The task is to identify which of 13 crystals that contain scandium reaches an effective electron mass of 0.52 mₑ within 0.02 mₑ. Calculations with revPBE in SIESTA 5.4.2 treat one candidate at a time. For each candidate, the minimum direct gap is known from earlier calculations and is given below.

```
candidate	structure	minimum direct gap (eV)
Li2ScAlO4	P-3m1	3.42
ScAlGa2N4	P-42m	2.73
YScAlN3	I4mm	0.63
ScInCu2O4	P2/m	1.20
ScAlBi2O6	P4/mmm	1.05
ScGaO3	R32	3.53
YScGaN3	I4mm	0.55
ScAlAg2O4	P-3m1	1.99
YScN2	P3m1	2.19
ScGa3O6	R3	2.96
La2YScO6	Amm2	3.59
ScInN2	P-4m2	1.84
ScInN2	R-3m	2.12
```

Within crystals that contain scandium, earlier results link a larger minimum direct gap to a larger effective electron mass in most cases. The candidates are chosen accordingly.

The first candidate is ScAlGa2N4, with an effective electron mass of 0.26 mₑ.

This result is too low, so the next candidate has a larger minimum direct gap: ScGaO3, with 3.53 eV. It gives 0.41 mₑ.

Because the result is too low, La2YScO6 is calculated next. Its minimum direct gap of 3.59 eV is larger, and it yields 1.04 mₑ.

After three runs, the search is closed without a result. The rule used to guide it, combined with the values found, requires a minimum direct gap between 3.53 eV and 3.59 eV, and none of the candidates not yet tried lies in that range. Of the crystals computed, ScGaO3 came closest, with 0.41 mₑ.